Search among crystals of the Cu3Au type for a given Fermi velocity

The task is to find, among 13 crystals of the Cu3Au type, one whose Fermi velocity is 4.93 ×10⁵ m/s within 0.20 ×10⁵ m/s. Calculations use LDA+SOC in Elk 10.4.9, one crystal at a time. The geometries come from an earlier relaxation with PBEsol. The table gives the known mean atomic mass for every candidate.

\begin{tabular}{lr}
\hline
candidate & mean atomic mass (u) \\
\hline
TaIr3 & 189.40 \\
MnZn3 & 62.77 \\
Ni3Sn & 73.70 \\
TiZn3 & 61.00 \\
Ni3Si & 51.04 \\
YTl3 & 175.51 \\
LuTl3 & 197.03 \\
LaTl3 & 188.01 \\
Ni3Ge & 62.18 \\
NbZn3 & 72.26 \\
ZrIr3 & 166.97 \\
NbIr3 & 167.39 \\
LaPd3 & 114.54 \\
\hline
\end{tabular}

Earlier results show a pattern for crystals of the Cu3Au type. Those with a higher mean atomic mass mostly also have a higher Fermi velocity, which guides the next pick.

YTl3 is run first and yields 6.06 ×10⁵ m/s.

Too high. Next comes ZrIr3, with a lower mean atomic mass of 166.97 u, giving 4.99 ×10⁵ m/s.

This is the crystal that was sought, and the search ends.